Using GPAW with HSE06@PBE, we determined which biaxial strain in the (001) plane brings the minimum direct gap of AlSb (zinc blende) to 2.09 eV, allowing a deviation of 0.01 eV. The atomic positions and cell parameters used were those obtained from a previous PBE relaxation. Runs are available at -3.6, -2.4, -1.2 and 0 % and at no other settings.

At 0 %, the calculated value is 1.96 eV. Since the first run was made at an extreme setting and the value obtained was too low, the remaining settings all lie on one side. Of these, -1.2 % is the next, and it gives 2.03 eV. A straight line through the last two runs reaches the target at about -2.2 %. The nearest available setting is -2.4 %, which gives 2.09 eV. With the target of 2.09 eV now matched within the tolerance, the search ends after three runs.